This workflow searches 9 crystals that contain magnesium for a formation energy of -3.56 eV/atom, accepting results within 0.08 eV/atom. Each candidate is calculated in turn with PBE in ABINIT. The table below gives the known mean atomic mass of every candidate.

```
candidate     structure  mean atomic mass (u)
Mg2ZnCd3Se5S       P3m1                 73.18
MgZn3S4            Amm2                 43.59
MgZn5Cd2S8         P3m1                 52.03
Mg2HfGeO6            R3                 39.57
MgSnPb4Se6         P2/m                120.47
Mg5TeS4           I-4m2                 37.74
MgZr4GeC2         P-6m2                 60.73
SrMgF4           Pmn2_1                 31.32
Mg4CdSe5            R3m                 60.45
```

The choice of candidate is guided by earlier results for crystals that contain magnesium: in these, the mean atomic mass and formation energy mostly rise together, so a higher mean atomic mass points to a higher formation energy.

The calculation for Mg4CdSe5, the first candidate, yields a formation energy of -1.13 eV/atom. As the value exceeds the target, a crystal with a lower mean atomic mass is chosen next. This is SrMgF4, at 31.32 u, and the result is -3.57 eV/atom. This crystal meets the target of -3.56 eV/atom, which concludes the search after two runs.